**Share of In replaced by Al as a route to a target lattice parameter b in InN (wurtzite)**

The question here is the share of In replaced by Al at which InN (wurtzite) attains a lattice parameter b of 5.40 Å, within 0.04 Å, and it is answered by calculations with PBE in ABINIT 10.8.3. Runs could be performed at 0, 25, 50, 75 and 100 % and at no other settings.

The first run, at 25 %, gives 6.01 Å. A second run at 0 % is needed, because the value is too high and one run does not reveal which way to move. It gives 6.21 Å. The direction was wrong. On the other side, at 75 %, the value is 5.62 Å. Although the last step moved in the right direction, it fell short, and a run further on at 100 % gives 5.42 Å. The result falls within the tolerance, which concluded the search.